Which biaxial strain in the (0001) plane gives TiSiC2 (P3m1) a band gap of 1.092 eV, within 0.007 eV, is determined here by calculations with PBEsol in VASP 6.6.1. Runs could be performed at -1, 0, +1 and +2 % and at no other settings.

The search begins at +1 %, which gives 1.143 eV. A second run at -1 % is needed, because the value is too high and one run does not reveal which way to move. It gives 1.025 eV.

By a linear estimate from the last two runs, the target lies at about +0.1 %. At 0 %, the nearest setting available, the value is 1.094 eV. That result is within the tolerance, and no further runs were needed.